Finding the share of Al replaced by Ga that gives Al4PN3 (Pm) a chosen lattice parameter b

Let's find the share of Al replaced by Ga at which the lattice parameter b of Al4PN3 (Pm) hits 3.296 Å, within 0.003 Å. We use VASP 6.6.1 with PBEsol for each run. The list of possible settings is short: 0, 25, 50, 75 and 100 %. Nothing outside that list can be run.

At 50 %, our first calculation comes out at 3.309 Å. That is too high, and from one run we can't tell which way to go. So we try 75 % as well, which gives 3.328 Å. A straight line through the last two runs reaches the target at about 33 %. The nearest setting we can use is 25 %, and it gives 3.296 Å. This result is close enough to the target of 3.296 Å, which ends the search.